## Screening crystals of three elements by Young's modulus

The aim is to find, among 11 crystals of three elements, a crystal whose Young's modulus is 78.1 GPa within 5.0 GPa. We use PBEsol in SIESTA and calculate one candidate at a time. The mean nearest-neighbour distance of each candidate is known from previous calculations and is given in the table.

| candidate | mean nearest-neighbour distance (Å) |
|---|---|
| MgCdAg2 (Heusler) | 2.854 |
| Rb4I3F (Pm-3m) | 3.541 |
| SrCaO2 (P4/nmm) | 2.390 |
| ZnHgSe2 (P6_3mc) | 2.533 |
| Mg4TeSe3 (P-43m) | 2.627 |
| CdSnF4 (R-3m) | 2.360 |
| AgInTe2 (P-4m2) | 2.776 |
| GeSnO4 (Cmmm) | 1.942 |
| Al2PN (P3m1) | 2.034 |
| In2BSb3 (I-4m2) | 2.604 |
| Zn4CdS5 (R3m) | 2.330 |

In earlier results for crystals of three elements, a larger mean nearest-neighbour distance usually came with a lower Young's modulus. The search makes use of this. We start with ZnHgSe2, which gives 44.2 GPa. The result is below the target. Next is Zn4CdS5, with a smaller mean nearest-neighbour distance of 2.330 Å, which gives 75.2 GPa. The search ends here, since this crystal is the one sought.